Among 9 crystals that contain zirconium, we seek a crystal whose band gap equals 0.847 eV to within 0.200 eV. Candidates are calculated one after the other with HSE06, using VASP. Before these calculations, the structures were relaxed with PBEsol. The candidates are listed below with their mean atomic mass, which is known beforehand.

```
candidate                  mean atomic mass (u)
Li4ZrO4 (Cmcm)                               20
ZrHfTi2O8 (P1)                               41
BaZrFe2O6 (R3)                               44
ZrO2 (P4_2/mnm)                              41
ZrHfGeSe6 (P3m1)                             91
ZrPdGe (half-Heusler)                        90
PbZrO3 (cubic perovskite)                    69
Na2CaZrO4 (C2/m)                             30
ZrSnTe2S2 (Cc)                               88
```

Within crystals that contain zirconium, those with a higher mean atomic mass have in earlier results mostly shown a smaller band gap. The next candidate is chosen with this in mind.

The search begins with Li4ZrO4. Its band gap is 6.111 eV.

The result exceeds the target. The next candidate is therefore ZrPdGe, whose mean atomic mass is higher at 90 u. Its result is 0.914 eV.

This is the crystal that was looked for, and the search stops here.